## Searching crystals of four elements for a target band gap

Which of 8 crystals of four elements has a band gap of 1.111 eV, within 0.200 eV? We calculate the band gap for one candidate at a time, with PBE+D3(BJ) in Quantum ESPRESSO. Before these calculations we relax all structures with PBE.

The mean atomic mass of every candidate is already known. The table lists it.

| candidate | mean atomic mass (u) |
|---|---|
| AlGaPN (P3m1) | 35.4 |
| LaLuAl2O6 (R32) | 46.4 |
| AlInCu2O4 (P-3m1) | 41.6 |
| Na2Li2B2O5 (P1) | 14.7 |
| Cs2CuAsI6 (Fm-3m) | 116.6 |
| Al3Ga2Sb2As3 (R3m) | 68.9 |
| NaInGeS4 (P6_3) | 48.4 |
| BaAl2SiPb (P3m1) | 85.3 |

Among crystals of four elements, a higher mean atomic mass mostly goes with a smaller band gap, as earlier results show. This guides our next pick.

1. Candidate one is Al3Ga2Sb2As3. The calculation gives 0.000 eV.
2. Too low. NaInGeS4 has a lower mean atomic mass, 48.4 u. Its result is 1.053 eV.

This crystal fits the target of 1.111 eV. We end the search here.